Among 14 crystals that contain arsenic, we look for a mean nearest-neighbour distance of 2.7049 Å within 0.0400 Å, calculating one candidate after another with PBE+D3(BJ) in VASP 6.6.1.

The table below lists the mean atomic mass of each candidate, which is already known:

| candidate | mean atomic mass (u) |
|---|---|
| AlSb2AsP2 (Cm) | 67.9 |
| AsSe (P-3m1) | 76.9 |
| InB3As2N2 (Imm2) | 40.6 |
| LiAsO2 (P3m1) | 28.5 |
| SnAs (rock salt) | 96.8 |
| Al2GaB3As3N3 (P-62m) | 35.2 |
| AsPSe3 (C2/m) | 68.6 |
| LuAsTe2Se2 (P-6m2) | 110.5 |
| W4As3Te2I3 (Pm) | 133.0 |
| HfAsI (P3m1) | 126.8 |
| BiAsS2I2 (Pmc2_1) | 100.3 |
| MoAs2 (I4/mmm) | 81.9 |
| Bi2Sb2As3Br3 (Cm) | 112.6 |
| InB6As7 (Fmm2) | 50.3 |

In earlier results for crystals that contain arsenic, the mean atomic mass and the mean nearest-neighbour distance mostly rose together, with a higher mean atomic mass matching a larger mean nearest-neighbour distance. This informs which candidate comes next.

The calculation for LiAsO2, the first candidate, yields a mean nearest-neighbour distance of 1.9356 Å.

To raise the value, the next candidate has a higher mean atomic mass. This is SnAs at 96.8 u, giving 2.8650 Å.

Linear estimate from the last two results: a mean atomic mass of about 85.0 u. The nearest remaining candidate, MoAs2 at 81.9 u, gives 2.7329 Å.

This crystal falls within the tolerance and is therefore the match. The search took three runs.